# Finding the pressure that gives Tl (hcp) the wanted lattice parameter a

We want to know at what pressure the lattice parameter a of Tl (hcp) comes to 3.5445 Å, give or take 0.0040 Å. To find out, we run r2SCAN in GPAW 26.7.0. Runs can only be done at the following settings: 0, 0.5, 1 and 2 GPa.

At 0 GPa, our first calculation gives 3.5536 Å. A value that is too high has to be corrected, and because pressure usually shortens the lattice parameters, the correction means going to 0.5 GPa. That run gives 3.5325 Å. Here the search runs out of settings. 3.5445 Å lies between what 0 GPa and 0.5 GPa give, but both results are outside the tolerance. The nearer one comes from 0 GPa, with 3.5536 Å. A straight line between the two results suggests about 0.22 GPa as the setting that would reach the target.